Minimum direct gap of SrMgSe2 (R-3m) as a function of biaxial strain in the (0001) plane

The target is a minimum direct gap of 3.30 eV for SrMgSe2 (R-3m), to within 0.01 eV. The setting varied is biaxial strain in the (0001) plane, and each run uses r2SCAN+D3(BJ) in GPAW. Structural relaxation preceded these calculations and was done with PBEsol. Calculations are available only at the following settings: -2.25, -1.5, -0.75 and 0 %.

The search begins at 0 %, with a result of 3.15 eV.

Too low a value at the very first setting, which lies at one end of the range, leaves settings on one side only. Of these, -0.75 % is tried next and gives 3.23 eV.

Drawing a straight line through the two latest results puts the target near -1.41 %. At -1.5 %, the nearest setting, the result is 3.30 eV.

Here the result is close enough to 3.30 eV to fall within the tolerance, which ends the search.